For In6SbAs4P (Cm), the lattice parameter c is to be brought to 7.1175 Å, within 0.0200 Å, by choosing the share of In replaced by Al. Calculations with PBEsol in the unnamed code at different settings settle the question. Here the available settings are 0, 33.3, 50, 83.3 and 100 %, and results exist for no others.

Starting at 83.3 %, the result is 6.7189 Å. Since the result is too low and a single point gives no direction, a second run at 33.3 % is needed. It yields 6.9552 Å. The direction was right, but the step was too small. Going on to 0 % yields 7.1084 Å. The result agrees with 7.1175 Å to within the tolerance, and no further runs are needed.